You want to know what pressure brings the band gap of MgSe (rock salt) to 2.50 eV, give or take 0.01 eV. I find out with r2SCAN in the unnamed code. Keep in mind that the setup allows -2, -1, 0, 0.9, 2.1, 4.5, 9, 15, 22.5 and 30 GPa and nothing else.

Starting at 15 GPa, I get a value of 2.75 eV.

Too high so far, and one point does not show which way to move. A second run at 0 GPa gives 2.48 eV.

Drawing a straight line through the last two results, I expect the target near 1.11 GPa. I run the nearest available setting, 0.9 GPa, and get 2.50 eV.

This lies within the tolerance, so I stop the search.